For Mg2SiSnO6 (R3), the mean nearest-neighbour distance should reach 1.9265 Å, within 0.0020 Å. The biaxial strain in the (0001) plane needed is found with PBE in VASP. The choice is limited to -1.5, 0, +1.5 and +3 %, since runs are possible only there.

The first result, at 0 %, is 1.8977 Å.

The value so far is too low. Since stretching a crystal usually moves its atoms apart, the next setting is +3 %, which gives 1.9255 Å. That lies close enough to the target of 1.9265 Å, and the search stops here.